## Searching crystals of two elements for a target density

This protocol describes a search through 12 crystals of two elements for a density of 3.41 g/cm³, within 0.30 g/cm³. The candidates are calculated one by one with VASP at the RPBE level.

Before the search, the mean atomic mass of each candidate is available. The values are these:

```
candidate             mean atomic mass (u)
Li2Se (antifluorite)                  31.0
CuCl (wurtzite)                       49.5
La2O3 (P-3m1)                         65.2
Ti3Al (Fm-3m)                         42.6
LiF (CsCl type)                       13.0
HfO2 (fluorite)                       70.2
ZnS (wurtzite)                        48.7
BaO (NiAs type)                       76.7
ScF3 (ReO3 type)                      25.5
AlP (zinc blende)                     29.0
In2Au (antifluorite)                 142.2
SiO2 (rutile)                         20.0
```

The choice is guided by earlier results for crystals of two elements. In those, crystals with a higher mean atomic mass mostly show a higher density.

Run 1: In2Au, which gives 9.07 g/cm³. Too high. The next candidate should have a lower mean atomic mass, so we take La2O3, whose mean atomic mass is 65.2 u. Result: 6.35 g/cm³. That is too high, so a crystal with a lower mean atomic mass is next: ScF3, with a mean atomic mass of 25.5 u. It gives 2.44 g/cm³. From a linear estimate through the two most recent results, the target should lie at a mean atomic mass of about 35.3 u. The next candidate is Li2Se, with 31.0 u, and it gives 2.74 g/cm³. That is too low, so a crystal with a higher mean atomic mass is next: Ti3Al, with a mean atomic mass of 42.6 u. It gives 4.13 g/cm³. After five runs, the search comes to an end without finding the crystal. With a target of 3.41 g/cm³, the results and the guiding rule narrow the mean atomic mass to the range from 31.0 u to 42.6 u. None of the candidates not yet computed lies inside it. The result closest to the target was that of Li2Se, at 2.74 g/cm³.